At which biaxial strain in the (100) plane does AlInSbAs (Pmm2) have a mean nearest-neighbour distance of 2.623 Å? We accept a deviation of 0.003 Å. The calculations use PET-OMAD-S in UPET 0.3.1. Only the settings -3, -1.5, 0, +1.5 and +3 % can be used for the runs.

At 0 %, the first run gives 2.612 Å. The value so far is too low. Since stretching a crystal usually moves its atoms apart, we move to +1.5 %. It gives 2.624 Å. This lies within the tolerance. The search took two runs. If we interpolate between the runs, we get exactly 2.623 Å at about +1.38 %.